The aim here is to find which of 16 crystals that contain nitrogen has a bulk modulus of 281.2 GPa within 9.0 GPa, calculating the bulk modulus with PBE in the unnamed code for one candidate at a time. The table below lists the formation energy of each candidate, as known from earlier calculations.

| candidate | structure | formation energy (eV/atom) |
|---|---|---|
| Sn3N4 | P31c | 0.3551 |
| Ti5SnN6 | C2/m | -1.1686 |
| Sr4In2PN | Amm2 | -0.5671 |
| Y2Sc3In3N8 | Cmm2 | -0.9620 |
| YSc4N5 | R-3m | -1.8238 |
| Sc5PN4 | R-3m | -1.7431 |
| Mg6Zn2CN | P4/mmm | -0.0707 |
| Al3GaB2N6 | Cm | -0.9180 |
| ScAlGa4N6 | Cm | -0.7595 |
| Sc2AlInN4 | Cm | -1.0524 |
| B2PN | P3m1 | -0.2302 |
| ZrTa2N3 | P-62m | -1.2416 |
| TaNb2N3 | P-6m2 | -1.1355 |
| Al4As2PN | Cm | -0.5456 |
| Ta2N | P-31m | -0.9062 |
| Al2GaAsN2 | Imm2 | -0.6420 |

Earlier results for crystals that contain nitrogen show that those with a higher formation energy mostly have a lower bulk modulus, and this guided the choice of candidates.

1. The first candidate is Al3GaB2N6, whose bulk modulus comes out as 223.5 GPa.
2. Since the result lies below the target, the next candidate has a lower formation energy. It is ZrTa2N3, at -1.2416 eV/atom, and it gives 278.6 GPa.

This is the crystal the search was looking for, so no further candidates were examined.